Calculations with PET-MAD-S 1.6, run in UPET 0.3.1, were set up to find the biaxial strain in the (001) plane at which the density of HfTi3Si4 (Pmn2_1) reached 5.891 g/cm³, give or take 0.009 g/cm³. Only a fixed set of settings was available for the simulations: -1.5, -1, -0.5 and 0 %.

The first run, at 0 %, gave 5.872 g/cm³. With the current value too low, the search drew on a basic fact: stretching a crystal usually lowers its density. Following it, the next run was made at −1 % and gave 5.963 g/cm³. With the target somewhere between −1 % and 0 %, a run at −0.5 % followed. The result was 5.917 g/cm³. No setting hit the mark. The neighbours −0.5 % and 0 % bracketed 5.891 g/cm³, yet both missed by more than the tolerance allowed. Of the two, 0 % came closest, with 5.872 g/cm³, and a straight line through both results crossed the target near −0.21 %.